### Searching among films with (110) faces for a target electron affinity

Which of 14 films with (110) faces has an electron affinity of 5.2 eV, within 0.1 eV? To answer this, candidates are calculated one after another with PBEsol in ABINIT.

The table below lists the band gap of every candidate, taken from earlier calculations.

| candidate | crystal structure | film | band gap (eV) |
|---|---|---|---|
| Mg3Te2S(110) | – | 12 Å, S at the surface | 0.56 |
| MgTe(110) | – | 12 Å, Te at the surface | 0.53 |
| AlP(110) | zinc blende | 11.6 Å | 1.14 |
| RbBr(110) | rock salt | 19.4 Å | 3.78 |
| BaTiS4(110) | C2/c | 12.7 Å | 1.28 |
| ZrHfO4(110) | I4_1/a | 3.6 Å | 3.67 |
| Ti3Sn3Se2S10(110) | – | 8 Å, Se at the surface | 0.55 |
| LiSi2N3(110) | Cmc2_1 | 13.8 Å | 3.72 |
| Zn2TeSe(110) | – | 8 Å, Te at the surface | 1.64 |
| NaI(110) | rock salt | 6.8 Å | 2.98 |
| NaBr(110) | rock salt | 4.2 Å | 3.95 |
| BP(110) | zinc blende | 12.8 Å | 0.31 |
| RbH(110) | rock salt | 12.6 Å | 2.31 |
| ZnTe(110) | zinc blende | 6.4 Å | 1.43 |

Among films with (110) faces, a larger band gap has mostly come with a smaller electron affinity in earlier results. The search used this to decide which candidate to try. The first candidate is ZnTe(110), and its electron affinity comes out as 3.8 eV. Too low, so a crystal with a smaller band gap is tried: MgTe(110), at 0.53 eV, which gives 4.2 eV. Since the value is too low, the next candidate is BP(110), with a smaller band gap of 0.31 eV. Its result is 5.2 eV. The result matches the target of 5.2 eV within the tolerance, so this crystal is the one sought.